## Tuning the band gap of SrS (rock salt) by biaxial strain in the (111) plane

Calculations with LDA in ABINIT 10.8.3 were used to determine the biaxial strain in the (111) plane for which SrS (rock salt) reaches a band gap of 2.074 eV, within 0.006 eV. The available runs are restricted to 0, +1.5, +3 and +4.5 %, and intermediate settings were not computed.

At 0 %, the starting point, the result is 2.140 eV.

With the first run at an extreme setting giving too high a value, there was only one way to go, and +3 % was run next, giving 2.071 eV.

That is close enough to the target, 2.074 eV, and the search stops here after two runs.

An interpolation between the runs puts the point of exactly 2.074 eV near +2.87 %.